Which of 11 crystals that contain molybdenum has a Fermi velocity of 3.83 ×10⁵ m/s, within 0.10 ×10⁵ m/s? This is answered by calculating the Fermi velocity of one candidate at a time, with LDA in Elk. The geometries were not relaxed with the method used for the values here, but with PBE.

For every candidate, the mean atomic mass is already known. It is given in the following table.

```
candidate         mean atomic mass (u)
NbW2Mo (Imm2)                      139
MoSiGe (I4mm)                       66
TaMoC2 (P-3m1)                      75
WMo (Imma)                         140
TaMo (CsCl type)                   138
ZrW2Mo (P2/m)                      139
RuMoN2 (P3m1)                       56
NbMo (Imma)                         94
NbMoN2 (P-6m2)                      54
TaMo (Cmmm)                        138
MoN (NiAs type)                     55
```

Within crystals that contain molybdenum, previous results show a link between the two properties: a higher mean atomic mass mostly means a higher Fermi velocity. The next candidate is chosen with this in mind.

The search starts with TaMo (CsCl type), whose Fermi velocity turns out to be 7.78 ×10⁵ m/s. That is above the target. The next candidate therefore has a lower mean atomic mass: RuMoN2, at 56 u, which gives 2.08 ×10⁵ m/s. By a linear estimate from the last two results, the target corresponds to a mean atomic mass near 81 u. The closest remaining candidate is TaMoC2 (75 u), which yields 3.82 ×10⁵ m/s. This is the crystal that was looked for, found after three runs.